Screening maximum zone-centre phonon frequencies without LO shift of crystals of space group R3

Using SevenNet-l3i5 in SevenNet, candidates from 12 crystals of space group R3 are calculated one after the other until one has a maximum zone-centre phonon frequency without LO shift within 20.0 cm⁻¹ of 438.0 cm⁻¹. Earlier calculations already give the volume per atom of every candidate, listed below.

```
candidate   volume per atom (Å³)
MgHf2ZnO6                   11.8
Al5GaN6                     10.8
Zn2WGeO6                    12.5
In2CdGeO6                   12.5
ZrZn2GeO6                   11.1
CaSc2TiO6                   12.2
YAlGa2O6                    10.8
Mg2HfGeO6                   10.9
Zr3Si3N8                    11.9
Al2GaInSe6                  22.9
Ru8Si7Ge                    13.5
Ge3Sn3As8                   26.6
```

Among crystals of space group R3, a larger volume per atom has mostly gone with a lower maximum zone-centre phonon frequency without LO shift in earlier results, so the choice is made with that in mind.

Starting with CaSc2TiO6, the result is 648.0 cm⁻¹. Too high. Next is Ru8Si7Ge, which has a larger volume per atom (13.5 Å³), giving 441.0 cm⁻¹. This is the crystal we were looking for, so the search stops here.